Finding the biaxial strain in the (001) plane that sets the density of Sr2HfTiO6 (Amm2)

Worked exercise: using PBEsol in VASP, determine the biaxial strain in the (001) plane for which the density of Sr2HfTiO6 (Amm2) equals 6.39 g/cm³ to within 0.01 g/cm³. Only the settings -2.4, -1.6, -0.8 and 0 % can be computed. Intermediate values are not available.

The opening run is made at -0.8 %, and it returns 6.45 g/cm³.

Our value is too high at this stage. Since stretching a crystal usually lowers its density, the next setting to try is 0 %, and it gives 6.39 g/cm³.

We are within the tolerance, so the search is complete.